For AgInTe2 (chalcopyrite), the energy above the undeformed crystal depends on biaxial strain in the plane normal to [001]. Which value gives 4.8 meV/atom, within 0.4 meV/atom? LDA calculations in the unnamed plane-wave code decide. Each run must use one of the listed settings. These are -3, -2.25, -1.5 and -0.75 %.

The first run, at -1.5 %, gives 2.1 meV/atom. We know that the energy rises as the crystal is deformed further. The current value is too low. This points to -3 % as the next setting. The result is 8.5 meV/atom. The target lies between the results at -3 % and -1.5 %. So -2.25 %, between the two, comes next. It gives 4.7 meV/atom. The result matches 4.8 meV/atom within the tolerance. We stop here.